### Search over biaxial strain in its plane for a target film height in GeSe (single layer)

The target is a film height of 2.70 Å for GeSe (single layer), with a tolerance of 0.01 Å. We vary the biaxial strain in its plane and compute each setting with PBEsol in Quantum ESPRESSO 7.5. The setup permits runs at -3, -1.5, 0, +1.5 and +3 %. No intermediate or further settings enter the calculation.

At 0 %, the first calculation yields 2.64 Å.
Too low. A single run gives no direction, so we add a run at -3 %, which yields 2.70 Å.
That meets the tolerance, so no further run is needed.